Among 12 single layers, one is sought whose in-plane Young's modulus equals 138 N/m, to within 4 N/m. Candidates are calculated one after another with PBE+D4, using CP2K. The mean nearest-neighbour distances of the candidates are known from previous calculations and are given below.

| candidate | mean nearest-neighbour distance (Å) |
|---|---|
| BN | 1.4488 |
| BP | 1.8464 |
| In2SeS | 2.6038 |
| GaTlSeS | 2.5406 |
| InSe | 2.6660 |
| Al2SeS | 2.3840 |
| InS | 2.5415 |
| BiSbTe2Se | 2.9894 |
| AlBP2 | 1.9641 |
| GaInSeS | 2.5158 |
| InTe | 2.8241 |
| AlN | 1.7944 |

Earlier results for single layers show that those with a larger mean nearest-neighbour distance mostly have a lower in-plane Young's modulus, and this tendency guides the choice of candidates. The search begins with BiSbTe2Se, for which the calculation gives 58 N/m. The value lies below the target. The next candidate is therefore Al2SeS, with a smaller mean nearest-neighbour distance of 2.3840 Å, and its calculation yields 79 N/m. Since the value falls short of the target, the search turns to a crystal with a smaller mean nearest-neighbour distance, namely AlBP2 (1.9641 Å). The result is 85 N/m. As the result is too low, BN is chosen next, its mean nearest-neighbour distance of 1.4488 Å being smaller. It produces 278 N/m. Joining the last two results by a straight line indicates a mean nearest-neighbour distance of roughly 1.8226 Å for the target. The nearest remaining candidate is BP (1.8464 Å), which gives 140 N/m. With this value the search is complete, as this crystal meets the requirement.